Search among crystals of space group P6_3/mmc for a given density

This entry seeks a crystal with a density of 22.194 g/cm³, within 0.400 g/cm³, among 13 crystals of space group P6_3/mmc. Each candidate is calculated in turn with PBE, using SIESTA. The candidates and their known mean atomic masses are listed here.

| candidate | mean atomic mass (u) |
|---|---|
| Ir | 192 |
| GaCuO2 | 41 |
| Rb3Bi | 116 |
| SnO2 | 50 |
| K3Bi | 82 |
| Ag3Au | 130 |
| Cs3Bi | 152 |
| Ta2Sb | 161 |
| KLiS | 26 |
| V4AlC3 | 33 |
| Na2Te | 58 |
| LaCuSi | 77 |
| Na2MgSn | 47 |

Earlier results for crystals of space group P6_3/mmc show that those with a higher mean atomic mass mostly have a higher density. This guides the choice of candidate. The first calculation, for Rb3Bi, yields 3.931 g/cm³. The result falls short of the target. The next candidate is therefore Ta2Sb, whose mean atomic mass is higher at 161 u, and it yields 13.808 g/cm³. With the result below the target, Ir follows, having a mean atomic mass of 192 u, which is higher. Its result is 21.922 g/cm³. The result falls within the tolerance of the target, so this is the crystal being sought.